The target is a band gap of 3.015 eV for Li2PdH4 (I4/mmm), with a tolerance of 0.040 eV. Runs with HSE06 in VASP are made at different values of the thickness of a film with (101) faces until it is met. Before these calculations, all structures had been relaxed with PBE. No settings other than 3.7, 7.4, 11 and 14.7 Å can be run.

The search begins at 11 Å, which yields 2.845 eV.

The result lies below the target. A single run gives no direction, so the next run is at 3.7 Å. This yields 3.502 eV.

With the target between the values at 3.7 Å and 11 Å, the search moves to 7.4 Å. This run gives 3.043 eV.

The target of 3.015 eV is thus met within the tolerance. The search ends after three runs.